Aim: find the pressure at which LaNiO3 (R-3c) has a density of 7.39 g/cm³, within 0.02 g/cm³. Method: PBEsol, run in the unnamed code. The choice is restricted to -2, -1, 0, 0.3, 0.7, 1.5, 3, 5, 7.5 and 10 GPa.

A first run is made at 0 GPa. It gives 7.46 g/cm³. The value so far is too high. Since pressure raises the density, the next setting is -1 GPa, on the side this points to. It gives 7.42 g/cm³. The last two runs, joined by a straight line, point to about -1.75 GPa. The run is made at -2 GPa, the nearest setting, and gives 7.38 g/cm³. That is within the tolerance, so the search ends here.